The search covers 10 crystals that contain selenium. Elastic constant C44 is calculated successively with r2SCAN+D4 in VASP until a value within 1 GPa of 9 GPa is found.

The table lists the mean nearest-neighbour distance of every candidate, taken from earlier calculations.

| candidate | structure | mean nearest-neighbour distance (Å) |
|---|---|---|
| BiSe | P-3m1 | 2.93 |
| Bi2Se3 | R-3m | 2.90 |
| CsKSe | half-Heusler | 3.51 |
| CdSe | zinc blende | 2.65 |
| BeSe | zinc blende | 2.23 |
| MgHgSe2 | P3m1 | 2.60 |
| K4SeS | R-3m | 3.22 |
| ZnSe | zinc blende | 2.44 |
| Mg4Te3Se | P3m1 | 2.70 |
| MgSe | zinc blende | 2.56 |

The choice of the next candidate follows a trend seen in earlier results for crystals that contain selenium: a larger mean nearest-neighbour distance mostly comes with a lower elastic constant C44.

The first candidate is BiSe. Its elastic constant C44 is 20 GPa. The value is too high. K4SeS, whose mean nearest-neighbour distance is larger at 3.22 Å, is calculated next and gives 10 GPa. This is the crystal being searched for, and the search ends.